Which of 11 crystals that contain germanium has a mean nearest-neighbour distance of 2.92 Å, within 0.03 Å? The mean nearest-neighbour distance was calculated for one candidate at a time with optB88-vdW in CP2K 2026.2. The mean atomic mass is available for all candidates and is tabulated here.

| candidate | structure | mean atomic mass (u) |
|---|---|---|
| GeIBr | P3m1 | 93.1 |
| TaGe2 | P6_222 | 108.7 |
| Si4Ge3C | P-43m | 42.8 |
| SiGe2Sn | Fmm2 | 73.0 |
| Hf6GeSnC6 | R3m | 95.3 |
| Zn2SiGeAs4 | I-4 | 66.4 |
| Si7Ge | P-43m | 33.7 |
| Ge3Se2S4 | P-3m1 | 56.0 |
| Ge2Bi2Te5 | Cm | 133.5 |
| GeS2 | Pa-3 | 45.6 |
| HfTi2GeO8 | P3 | 39.6 |

In earlier results for crystals that contain germanium, crystals with a higher mean atomic mass have mostly shown a larger mean nearest-neighbour distance. This observation is used to choose among the candidates. Starting with GeS2, the result is 2.51 Å. The value lies below the target. GeIBr, whose mean atomic mass is higher at 93.1 u, is therefore calculated next and gives 2.94 Å. This crystal meets the target within the tolerance and is the one sought.